GaGe2SbTe5 (P3m1): adjusting biaxial strain in the (0001) plane to reach a chosen mean nearest-neighbour distance

This search fixes the biaxial strain in the (0001) plane for which GaGe2SbTe5 (P3m1) reaches a mean nearest-neighbour distance of 2.922 Å, give or take 0.001 Å. Calculations: rev-vdW-DF2, Quantum ESPRESSO 7.5. The only settings we can calculate are -1.5, -1, -0.5 and 0 %.

First run at 0 %: 2.928 Å. So far the value is too high, and stretching a crystal usually moves its atoms apart. This points to -1 % as the next setting. It gives 2.917 Å. The linear estimate from the last two runs points to -0.55 %. We run at -0.5 %, the closest setting we have, and get 2.922 Å. This is within the tolerance, so the search stops here.